To find which of 9 crystals of space group P-3m1 has a mean nearest-neighbour distance of 2.723 Å within 0.020 Å, I calculated the candidates one by one using Quantum ESPRESSO 7.5 at the PBE level. The following table gives the known mean atomic mass for every candidate.

| candidate | mean atomic mass (u) |
|---|---|
| PdIr | 149 |
| NbMo5N6 | 55 |
| MnCdS2 | 58 |
| Ti6CN5 | 31 |
| CsAu3O2 | 126 |
| BaCd2Sb2 | 121 |
| MgCu2SiSe4 | 62 |
| MgBe2P2 | 21 |
| Al3Ni2 | 40 |

The choice was guided by earlier results for crystals of space group P-3m1, in which a higher mean atomic mass mostly came with a larger mean nearest-neighbour distance.

I began with MgBe2P2, which gave 2.302 Å.

As the result was below the target, the next candidate needed a higher mean atomic mass. MgCu2SiSe4, with 62 u, gave 2.344 Å.

To bring the value up, I chose CsAu3O2, whose mean atomic mass is higher at 126 u. Its result was 2.358 Å.

This is too low, so I turned to a crystal with a higher mean atomic mass: PdIr, whose mean atomic mass is 149 u. It gave 2.714 Å.

That places the crystal within the tolerance, and the search among the candidates ended there.